The question is which of 10 crystals of space group P2/m has a transverse speed of sound of 1.814 km/s, within 0.100 km/s. The transverse speed of sound is calculated with MACE-MPA-0+D3(BJ) in MACE, one candidate at a time. Values of the volume per atom, known from earlier calculations, are given for each candidate in the table below.

| candidate | volume per atom (Å³) |
|---|---|
| BaSrAs4O12 | 13.273 |
| SrCaLi8B4O12 | 10.316 |
| Sc2AlInN4 | 10.773 |
| HfGeSn2O8 | 11.714 |
| Mg4GeSnO8 | 10.579 |
| GaInCu2O4 | 12.597 |
| TiPtSe2S2 | 19.532 |
| NaSbTeSe | 27.785 |
| Si3GeO8 | 8.348 |
| BaSrBi4O12 | 17.175 |

Within crystals of space group P2/m, those with a larger volume per atom have mostly shown a lower transverse speed of sound in earlier results, and the selection follows this rule. The first candidate is HfGeSn2O8, with a transverse speed of sound of 3.644 km/s. This is too high, so a crystal with a larger volume per atom is next: BaSrBi4O12, with 17.175 Å³. It gives 2.020 km/s. Following a straight line through the two latest results, the target lies at a volume per atom near 17.868 Å³, so TiPtSe2S2 (19.532 Å³), the nearest remaining candidate, is tried and gives 1.782 km/s. The search therefore ends here, with this crystal as the one sought.